The search runs over 12 crystals of four elements. The target Debye temperature is 165 K, within 20 K. One candidate at a time gets a MACE-MPA-0 calculation in MACE. From earlier calculations, we already know the mean nearest-neighbour distance of each candidate. Here they are.

```
candidate          mean nearest-neighbour distance (Å)
Cd6TeSe4S (P3m1)                                 2.687
MgIn2GeO6 (P-6m2)                                1.989
ZrSi4Ge4C (Imm2)                                 2.277
CuGeBiSe (R3m)                                   2.532
Nb3WC2N2 (Pm)                                    2.182
Mn2ReSnC (P4/mmm)                                2.161
Al2Ga2Sb3P (Amm2)                                2.529
Si3Ge5Sn2C10 (C2)                                1.984
NaLiFe4O6 (P-3m1)                                2.111
Al2GaSb2As (Imm2)                                2.554
ScAlIn2N4 (C2/m)                                 2.190
TiNi4PbO8 (F-43m)                                1.978
```

We can lean on earlier results for crystals of four elements. In those, the Debye temperature is mostly lower where the mean nearest-neighbour distance is larger. So we pick candidates with that in mind. The first candidate is TiNi4PbO8. Its Debye temperature comes out at 436 K. That is too high. So we want a crystal whose mean nearest-neighbour distance is larger. We take CuGeBiSe, with a mean nearest-neighbour distance of 2.532 Å. It gives 168 K. This meets 165 K within the tolerance. So the search has found its crystal.